## Finding the share of Si replaced by Sn that gives Si (diamond) the wanted transverse speed of sound

The aim here is to find the share of Si replaced by Sn at which Si (diamond) has a transverse speed of sound of 3.006 km/s, within 0.200 km/s. The calculations use PBE in VASP 6.6.1. We only have calculations at 0, 12.5, 50, 75 and 100 %, so those are the settings to choose from.

A first calculation at 0 % comes out at 5.242 km/s. An extreme setting was tried first. The value there is too high. Only one direction is left open. Setting 50 % is run next. It yields 2.926 km/s. That counts as a match for the target, and the search ends here after two runs. For exactly 3.006 km/s, interpolation between the runs suggests about 48.3 %.